Which of 8 films that contain vanadium has a surface energy of 2.43 J/m², within 0.10 J/m²? Calculations with PBE in Quantum ESPRESSO 7.5 are run for one candidate at a time.

The starting point is the mean nearest-neighbour distance of each candidate, taken from earlier calculations. The table lists them.

| candidate | crystal structure | film | mean nearest-neighbour distance (Å) |
|---|---|---|---|
| YVO4(001) | I4_1/a | 5.7 Å | 1.81 |
| V2C(010) | Pbcn | 5.7 Å | 1.96 |
| VB2(11-20) | P6/mmm | 4.5 Å | 1.90 |
| TaVN2(100) | Imm2 | 4.3 Å | 2.03 |
| VMnO4(100) | Cmmm | 9.5 Å | 1.85 |
| HfVSi4(010) | Amm2 | 5.4 Å | 2.50 |
| ZrVSi(100) | P4/nmm | 5.5 Å | 2.58 |
| VPO4(100) | I-4 | 5.2 Å | 1.61 |

Earlier results for films that contain vanadium show that a larger mean nearest-neighbour distance mostly goes with a higher surface energy. This trend guides the choice of candidates.

1. First, VMnO4(100) is examined. Its surface energy is 0.62 J/m².
2. The value falls short of the target, so the search moves to a larger mean nearest-neighbour distance. The next candidate, HfVSi4(010), has 2.50 Å. It yields 1.79 J/m².
3. The target lies above this value. The next crystal should have a larger mean nearest-neighbour distance, and ZrVSi(100), at 2.58 Å, is chosen. Its result is 2.46 J/m².

This is the crystal that was looked for. No further candidate needs to be examined.